# Finding the biaxial strain in the (100) plane that gives In2Si2O7 (C2/m) a chosen volume per atom

For In2Si2O7 (C2/m), we search for the biaxial strain in the (100) plane that brings the volume per atom to 11.32 Å³, allowing a deviation of 0.04 Å³. All runs use LDA in GPAW. Only the following settings are available for runs: -3, -1.5, 0, +1.5 and +3 %.

We begin at 0 % and obtain 11.73 Å³. Here stretching a crystal usually gives it more volume. With the value so far too high, that places the next run at −3 %, and the result there is 11.34 Å³. Since this is within the tolerance, the search is finished after two runs.